At what pressure does the mean nearest-neighbour distance of ZrTiTa2Si4 (Pmmm) come to 2.587 Å, give or take 0.001 Å? This search answers the question with PBEsol calculations run in VASP. Runs are available at 0, 1.5, 3, 4.5 and 6 GPa and at no other settings.

Starting at 3 GPa, we get a result of 2.581 Å. The value obtained so far is too low. Since pressure usually brings the atoms closer together, the next run uses 1.5 GPa, which gives 2.587 Å. That is within the tolerance, and the search stops here, after two runs in total.